Biaxial strain in the (100) plane as a control parameter for the density of TaAlO4 (Pbcn)

It is to be determined at which biaxial strain in the (100) plane the density of TaAlO4 (Pbcn) reaches 7.51 g/cm³, within 0.02 g/cm³. This is answered by calculations with PET-OMat-S in UPET. Only the settings -3, -2, -1 and 0 % are available for runs.

A first calculation at −1 % yields 7.39 g/cm³. The value obtained so far is too low. Since stretching a crystal usually lowers its density, the next run is made with −2 %, which gives 7.48 g/cm³. The direction of the last step was correct, but its size was too small. A further step to −3 % gives 7.57 g/cm³. The search is closed without a setting that meets the tolerance. For −3 % and −2 %, neighbouring settings, the results enclose the target of 7.51 g/cm³, but both miss it by more than allowed. −2 % gives the closer result, 7.48 g/cm³. From a linear fit through the two results, about −2.3 % is estimated for the target.

All runs described above are listed in the table below in the order in which they were carried out.

```
strain (%),density (g/cm³)
-1,7.39
-2,7.48
-3,7.57
```